An elastic constant C13 of 32.8 GPa is wanted, within 3.0 GPa. The candidates are 9 crystals that contain gallium. Each is calculated in turn, with PET-OMAD-S in UPET. Earlier calculations give the following values of mean nearest-neighbour distance for the candidates.

```
candidate	mean nearest-neighbour distance (Å)
NaGaSi (P4/nmm)	2.7529
Al4GaAs2P3 (R3m)	2.3890
GaIn3Cd2O8 (R-3m)	2.1014
ScGaN2 (R-3m)	2.1631
GaAl3As4 (R3m)	2.4564
GaBi (wurtzite)	2.7371
VGaGeC (R3m)	2.0772
LuYGaN3 (P3m1)	2.2752
SrGaGeH (P3m1)	2.1128
```

It has been found for crystals that contain gallium that, where the mean nearest-neighbour distance is larger, the elastic constant C13 is mostly lower. This guides the search. The first candidate is ScGaN2. Its elastic constant C13 comes out as 106.8 GPa. Too high a value is found. Next comes GaBi, whose mean nearest-neighbour distance is larger, at 2.7371 Å. The result is 20.8 GPa. Too low a value is found. Next comes GaAl3As4, whose mean nearest-neighbour distance is smaller, at 2.4564 Å. The result is 34.2 GPa. This crystal is accordingly the one looked for, and no further crystals are examined.